## Search over share of Os replaced by Fe for a chosen reflectance at 589 nm of In3Os (P4_2/mnm)

I want to know at which share of Os replaced by Fe the reflectance at 589 nm of In3Os (P4_2/mnm) reaches 50.86 %, within 0.40 %. I answer this with TM calculations in VASP. Before these calculations I relaxed the structures with r2SCAN. The available runs cover 0, 25, 50 and 100 % and nothing in between.

The run at 100 % comes out at 54.06 %. My first run used a setting at one end of the available range, and the value came out too high. That left only the settings on one side. I ran 50 % next, and it gave 50.82 %. That is within the tolerance, so I ended the search here after two runs. By interpolation between runs, the value would be exactly 50.86 % at about 50.6 %.